Which of 10 elemental crystals has a longitudinal speed of sound of 2.7 km/s, within 0.6 km/s? We calculate the longitudinal speed of sound for one candidate at a time, with WC in Quantum ESPRESSO. We already know the volume per atom of every candidate from earlier calculations. Here they are.

| candidate | volume per atom (Å³) |
|---|---|
| W (bcc) | 15.8 |
| Au (fcc) | 17.1 |
| Ta (bcc) | 17.8 |
| Ni (fcc) | 10.4 |
| Y (fcc) | 30.8 |
| V (bcc) | 13.0 |
| Pd (fcc) | 14.7 |
| C (Ia-3) | 5.6 |
| La (fcc) | 34.3 |
| C (P6_3/mmc) | 5.7 |

Earlier results for elemental crystals show that those with a larger volume per atom mostly have a lower longitudinal speed of sound. We use this to guide the choice. First we calculate V. We get 6.1 km/s. Above the target. Next comes Ta, with a larger volume per atom of 17.8 Å³. It gives 4.2 km/s. Too high. Y has a larger volume per atom, 30.8 Å³. Its result is 4.0 km/s. This is too high. So we pick a crystal with a larger volume per atom: La, with 34.3 Å³. It gives 2.8 km/s. That matches the target of 2.7 km/s, and we stop here after four runs.